Here there are 13 crystals of space group Pmm2, and the goal is the one whose formation energy comes to −2.458 eV/atom, within 0.100 eV/atom. Each candidate is calculated separately with PBEsol, using GPAW.

To start with, this is the volume per atom of each candidate from earlier calculations:

| candidate | volume per atom (Å³) |
|---|---|
| ZrTiSnPbO6 | 13.5 |
| LiScTeS | 21.7 |
| ScTiCu2 | 15.2 |
| In2Ni3Pd3Sb2 | 17.0 |
| YGaH2S2 | 13.7 |
| Al2Ga2SbAs3 | 24.4 |
| Ge7Pb | 24.9 |
| GeSn2C5 | 14.6 |
| SiSn | 26.8 |
| Mg2ZrSiO6 | 11.9 |
| PdPtTeS | 22.0 |
| Hf3Zn | 19.8 |
| Si5Sn3 | 24.9 |

What guides the choice is a trend in earlier results for crystals of space group Pmm2: where the volume per atom is larger, the formation energy is mostly higher too.

Beginning with Ge7Pb, we get a formation energy of 0.094 eV/atom. We're above the target, so we pick Mg2ZrSiO6, whose volume per atom of 11.9 Å³ is smaller. That gives −2.677 eV/atom. The linear estimate from the last two results is a volume per atom of about 12.9 Å³. Of those left, ZrTiSnPbO6 is nearest, with 13.5 Å³, and it comes out at −2.436 eV/atom. This is the one we wanted, and the search ends after three runs.